Here we look for a crystal with a bulk modulus of 68.2 GPa, within 7.0 GPa, among 9 crystals with the cubic perovskite structure. One candidate at a time is calculated with PBEsol using SIESTA.

The table below collects the volume per atom for all candidates, known from earlier calculations.

```
candidate,volume per atom (Å³)
GeSnO3,13.2
BaWO3,13.1
KMnF3,14.4
NaAgF3,15.8
SrWO3,12.6
TaPbO3,13.2
RbPbBr3,40.7
LiPbBr3,40.0
KPbBr3,40.5
```

For crystals with the cubic perovskite structure, earlier results show a common pattern: when the volume per atom is larger, the bulk modulus is mostly lower. Let's use that to pick candidates.

As a first try, RbPbBr3 gives 23.0 GPa. That falls short, so the next candidate is LiPbBr3, with a smaller volume per atom of 40.0 Å³. Its result is 23.4 GPa. Because the result is too low, we choose NaAgF3, whose volume per atom of 15.8 Å³ is smaller. Its result is 66.5 GPa. Here we have found the crystal we wanted, after three runs.